Finding the biaxial strain in the (001) plane that gives Si3Ge (Cm) the desired minimum direct gap

The search described below seeks the biaxial strain in the (001) plane at which Si3Ge (Cm) has a minimum direct gap of 1.28 eV, within 0.02 eV, with every run done with HSE06@PBE in GPAW. Before these calculations, all structures were relaxed with PBEsol. Runs are available at -3, -2, -1 and 0 % and at no other settings, which means the setting in question can only be one of these.

Starting at -2 %, the calculation gives 1.10 eV. Being too low, this value calls for a second run to settle the direction, made at -3 % and giving 0.93 eV. A linear estimate from the last two results places the target near -0.9 %. The closest setting available is -1 %, where the value is 1.20 eV. From a straight line through the last two runs, the target should be reached at about -0.4 %. The next run is therefore made at 0 %, the nearest setting available, and gives 1.28 eV. This satisfies the tolerance, and the search is complete.